Using SevenNet and SevenNet-l3i5, the elastic constant C33 of 15 crystals of space group P-6m2 is calculated candidate by candidate until one reaches 227.4 GPa within 20.0 GPa. The volume per atom of each candidate is known from earlier calculations and is listed in the table below.

```
candidate    volume per atom (Å³)
Sc4AlGeC2                   17.24
Na2TaZnO4                   14.44
SrMg4Ti                     26.71
Na2NbZnO4                   14.37
ZrCo6Si3Ge3                 12.65
Al2Co3Rh3                   12.91
HfIn2CdO6                   14.27
Ti6GaSn                     17.23
Co5CuRu                     11.67
AlCo4Ge                     11.57
TaVN2                        9.99
TaCo6W                      11.83
Sc2AlBi3                    28.03
Na2VZnO4                    13.39
Al3Co2Cu3                   13.09
```

Earlier results for crystals of space group P-6m2 show that those with a larger volume per atom mostly have a lower elastic constant C33. This guides the choice of the next candidate. For Ti6GaSn, the first candidate, the result is 166.2 GPa. As the value falls short of the target, the next candidate should have a smaller volume per atom. This is Na2TaZnO4, at 14.44 Å³, which gives 52.5 GPa. Against the rule of thumb, the result for Na2TaZnO4 moved away from the target, so volume per atom is not all that counts. The search continues. To bring the value up, the next candidate has a smaller volume per atom: TaVN2 (9.99 Å³). It returns 574.2 GPa. From a linear estimate, the target corresponds to a volume per atom near 12.95 Å³. The closest remaining crystal is Al2Co3Rh3, at 12.91 Å³, and its result is 286.5 GPa. The last two results, joined by a straight line, point to a volume per atom of about 13.51 Å³. Nearest among those left is Na2VZnO4 (13.39 Å³), which yields 62.0 GPa. Too low, then. Next is Al3Co2Cu3, whose volume per atom of 13.09 Å³ is smaller, and it yields 233.4 GPa. So Al3Co2Cu3 is the answer, with 233.4 GPa, found after six runs.